## Finding a target transverse speed of sound among crystals that contain magnesium

The task is to find, among 11 crystals that contain magnesium, one whose transverse speed of sound is 3.62 km/s within 0.07 km/s. The transverse speed of sound comes from WC calculations in SIESTA 5.4.2, run for one candidate at a time.

Earlier calculations already provide the volume per atom of all candidates:

```
candidate   structure  volume per atom (Å³)
MgGeN2           R-3m                  9.75
CaMg2Bi2        P-3m1                 29.94
CaMg2Sb2        P-3m1                 28.14
MgSiAs2         I-42d                 23.80
Mg2ZnCdSe4      P-42m                 26.30
MgHgPb2As4        I-4                 30.07
Mg3SeO2         P-3m1                 13.03
MgTe         wurtzite                 33.63
MgS          wurtzite                 23.07
CaMg2As2        P-3m1                 23.22
Mg3SnSe4        Pm-3m                 22.70
```

For crystals that contain magnesium, earlier results link a larger volume per atom to a lower transverse speed of sound in most cases. This is used to pick the next candidate. For MgS, the first candidate, the result is 2.84 km/s. The last result lies below the target. Going to a smaller volume per atom, the choice is Mg3SnSe4 with 22.70 Å³, giving 2.83 km/s. Mg3SnSe4 broke the rule of thumb and moved the result away from the target, so more than the volume per atom is involved. The search continues. To bring the value up, the next candidate has a smaller volume per atom: Mg3SeO2 (13.03 Å³). The result is 3.57 km/s. That matches the target within the tolerance, so the search stops with this crystal.